**Screening of films with (11-20) faces by electron affinity**

Among 12 films with (11-20) faces, one with an electron affinity of 3.785 eV, within 0.080 eV, was sought. Each candidate was calculated in turn with LDA in VASP 6.6.1. Before these calculations, the structures had been relaxed with PBEsol. The table below lists the band gap of each candidate, taken from earlier calculations.

```
candidate	crystal structure	film	band gap (eV)
Li4NCl(11-20)	R-3m	7.2 Å	1.447
AgInTe2(11-20)	P3m1	4.6 Å	1.603
Pb2SeS(11-20)	R-3m	8.5 Å	1.065
CdSnTeSe(11-20)	R3m	6.4 Å	1.238
GeSnTeS(11-20)	R3m	6.2 Å	0.355
GeSe(11-20)	R3m	21.5 Å	0.397
SiGe2Sn(11-20)	R3m	6.2 Å, H-capped	1.183
NaScO2(11-20)	R-3m	9.4 Å	3.127
ScAl2InN4(11-20)	P3m1	6.6 Å	1.494
LiAgCl2(11-20)	R3m	8.0 Å	2.697
SrCdSnH2(11-20)	P3m1	14.2 Å	0.235
GaIn2As3(11-20)	P3m1	8.4 Å	0.868
```

Among films with (11-20) faces, earlier results had shown that the electron affinity was mostly smaller where the band gap was larger. The candidates were picked with this in mind.

First, GaIn2As3(11-20) was calculated: 4.259 eV.

Being too high, the result pointed to a larger band gap. Li4NCl(11-20) (1.447 eV) was calculated next and gave 2.287 eV.

By a straight line through the last two points, the target lay at a band gap of about 1.007 eV. Among the remaining candidates Pb2SeS(11-20) was nearest (1.065 eV) and gave 3.807 eV.

Its result matched 3.785 eV within the tolerance, which made it the crystal looked for.